The target is a maximum atomic spin moment of 1.752 μB, within 0.100 μB. There are 15 films with (10-10) faces to choose from. Each is calculated in turn with PBE in VASP. The table below shows the mean nearest-neighbour distance for each candidate. The values come from earlier calculations.

| candidate | crystal structure | film | mean nearest-neighbour distance (Å) |
|---|---|---|---|
| Ni(10-10) | – | 9 Å, Ni at the surface | 2.44 |
| MnNiTe2(10-10) | P-3m1 | 7.0 Å | 2.63 |
| MnSb(10-10) | NiAs type | 10.6 Å | 2.72 |
| Co2Pd(10-10) | P6_3/mmc | 3.6 Å | 2.42 |
| MgNiO2(10-10) | R-3m | 5.2 Å | 1.96 |
| MnTe(10-10) | NiAs type | 7.3 Å | 2.76 |
| MnCrSe2(10-10) | P-3m1 | 9.9 Å | 2.61 |
| CoIr(10-10) | NiAs type | 9.2 Å | 2.56 |
| CoPd(10-10) | R-3m | 6.2 Å | 2.49 |
| Ni3Au(10-10) | – | 9 Å, Au at the surface | 2.47 |
| Cr3Sb2As(10-10) | – | 10 Å, As at the surface | 2.66 |
| Nb2MoN3(10-10) | – | 8 Å, Mo at the surface | 2.15 |
| Co(10-10) | hcp | 8.6 Å | 2.44 |
| Al2Co(10-10) | P-3m1 | 4.8 Å | 2.47 |
| Hf2CrN3(10-10) | P-3m1 | 8.2 Å | 2.05 |

Among films with (10-10) faces, a larger mean nearest-neighbour distance mostly goes with a larger maximum atomic spin moment. This follows from earlier results and guides the search.

The search begins with Ni(10-10). Its maximum atomic spin moment is 0.702 μB. The value falls short of the target. Cr3Sb2As(10-10), whose mean nearest-neighbour distance is larger at 2.66 Å, is calculated next. It gives 3.128 μB. The last two results, on a straight line, put the target near 2.54 Å in mean nearest-neighbour distance. The nearest remaining candidate, CoIr(10-10) (2.56 Å), gives 1.761 μB. This crystal is the one we looked for. The search ends here.